The question addressed here is at which pressure the density of Ni3B (Pnma) reaches 8.666 g/cm³, within 0.020 g/cm³. It is answered by PET-OMat-S calculations in UPET 0.3.1. Within the present scheme, calculations are possible exclusively at 0, 3, 6 and 12 GPa.

At 0 GPa, the first calculation yields 8.267 g/cm³. The current value is too low. It is known that pressure raises the density. The search therefore moves to 3 GPa, which yields 8.373 g/cm³.

From a linear estimate based on the last two runs, the target lies at about 11.3 GPa. The next run is therefore made at 12 GPa, the nearest available setting, and gives 8.662 g/cm³. The target, 8.666 g/cm³, is thus reached within the tolerance after three runs.